### Locating a crystal with a specified density among crystals of the Cu3Au type

The question was which of 12 crystals of the Cu3Au type had a density of 14.29 g/cm³, within 0.50 g/cm³. The density was calculated for one candidate at a time with rev-vdW-DF2 in CP2K. The following table lists the known mean atomic mass of each candidate.

| candidate | mean atomic mass (u) |
|---|---|
| LuMg3 | 62 |
| CdPt3 | 174 |
| YPd3 | 102 |
| MgPd3 | 86 |
| TaRh3 | 122 |
| Al3Rh | 46 |
| LaIn3 | 121 |
| YPt3 | 169 |
| LaPb3 | 190 |
| Sc3Zn | 50 |
| AlIr3 | 151 |
| YSn3 | 111 |

The choice was guided by earlier results for crystals of the Cu3Au type, in which a higher mean atomic mass mostly went with a higher density. Starting with LuMg3, the density was found to be 4.23 g/cm³. The value fell short of the target, and AlIr3, whose mean atomic mass of 151 u was higher, was calculated next. It gave 17.62 g/cm³. A straight line through the last two results placed the target at a mean atomic mass of about 129 u. Of the remaining candidates, TaRh3 came nearest, with 122 u, and gave 13.94 g/cm³. It was thus the crystal the search had aimed at, and no further candidates were examined.